Here's a search through 9 films that contain aluminium for an electron affinity of 3.724 eV (tolerance 0.050 eV). Each electron affinity is a PBE calculation in VASP, done one candidate at a time.

These are the band gap values from earlier calculations, one per candidate:

| candidate | crystal structure | film | band gap (eV) |
|---|---|---|---|
| Al5AsP3N(100) | – | 8 Å, N at the surface | 1.270 |
| Al2Ga2InAs2P3(010) | Cm | 6.0 Å | 0.514 |
| AlIn2Cu3O6(100) | C2/m | 7.1 Å | 0.164 |
| AlInSbAs(11-20) | P3m1 | 19.7 Å | 0.407 |
| Al3As2P(11-20) | P3m1 | 4.0 Å | 2.045 |
| ScAlN2(11-20) | – | 9 Å, Al at the surface | 0.970 |
| Al3Ga2As5(100) | I-4m2 | 6.1 Å | 0.333 |
| Al5AsP4(100) | I-4 | 17.6 Å | 0.579 |
| AlB2N3(100) | I-4m2 | 8.2 Å | 1.547 |

What helps here is that, in earlier results for films that contain aluminium, a larger band gap has mostly come with a smaller electron affinity. So the band gap can guide which one to check.

Starting with AlB2N3(100), the calculated electron affinity is 3.876 eV. That's above the target. Next is Al3As2P(11-20), whose band gap is larger at 2.045 eV, and it gives 3.715 eV. This one meets the target of 3.724 eV, so the search ends here after two runs.